Using MACE-MPA-0+D3(BJ) in MACE, we calculate the elastic constant C11 of 12 crystals that contain molybdenum one at a time until we find one that reaches 247.0 GPa within 6.0 GPa.

From earlier calculations we already know the formation energy of each candidate, as listed in the following table.

| candidate | formation energy (eV/atom) |
|---|---|
| WMoS4 (P-6m2) | −0.972 |
| WMoTe2S2 (P-6m2) | −0.531 |
| Mo4SeS7 (P3m1) | −0.950 |
| WMoSe4 (P-6m2) | −0.648 |
| MoTeSe (P6_3mc) | −0.468 |
| WMo3TeS7 (P3m1) | −0.862 |
| MoTeSe (P-6m2) | −0.463 |
| MoSeS (P-3m1) | −0.829 |
| MoSnS4 (P-6m2) | −0.534 |
| WMoTe4 (P-6m2) | −0.180 |
| MoTeSe (R3m) | −0.468 |
| W2Mo2SeS7 (P3m1) | −0.931 |

Earlier results for crystals that contain molybdenum show that those with a higher formation energy mostly have a lower elastic constant C11, and this guides our choice among the candidates. The search opens with MoTeSe (P6_3mc), whose calculated elastic constant C11 is 129.9 GPa. Since the value is too low, the search turns to a lower formation energy, choosing W2Mo2SeS7 (−0.931 eV/atom). It gives 266.3 GPa. If we draw a straight line through the last two results, the target falls at a formation energy of roughly −0.865 eV/atom. The closest remaining candidate is WMo3TeS7, at −0.862 eV/atom, which yields 253.3 GPa. The straight line through the two most recent results reaches the target at a formation energy of about −0.829 eV/atom. Choosing the nearest remaining crystal, MoSeS with −0.829 eV/atom, we find 243.1 GPa. This crystal thus meets the target of 247.0 GPa within the tolerance, and the search is complete after four runs.